# The mean nearest-neighbour distance of crystals that contain palladium: a targeted search

The aim is to find, among 11 crystals that contain palladium, a crystal whose mean nearest-neighbour distance is 2.7616 Å to within 0.0100 Å. Candidates were calculated one after another using SOGGA in VASP 6.6.1. The known mean atomic masses of the candidates are as follows.

| candidate | structure | mean atomic mass (u) |
|---|---|---|
| PdSn | NiAs type | 112.56 |
| Ni5PdGe3 | Amm2 | 68.64 |
| TiPdGe | P-62m | 75.64 |
| V4Pd5Pt3 | C2 | 110.09 |
| Pd2Ge | P-62m | 95.16 |
| Pd5Pt3W4 | C2 | 154.39 |
| Pd5Pt3Mo4 | C2 | 125.10 |
| TiPd | Pmma | 77.14 |
| Mn3Ni7PdPt | Pmmm | 73.10 |
| Ni2Pd4Ge3 | Amm2 | 84.55 |
| PdTe | NiAs type | 117.01 |

For crystals that contain palladium, earlier results indicate that the mean nearest-neighbour distance is mostly larger where the mean atomic mass is higher. The choice of candidates follows this tendency.

1. The search begins with PdSn, which gives 2.7136 Å.
2. As the result falls short of the target, the search moves to a higher mean atomic mass. The next candidate, PdTe (117.01 u), yields 2.7678 Å.

This crystal meets the target within the tolerance and is the one sought.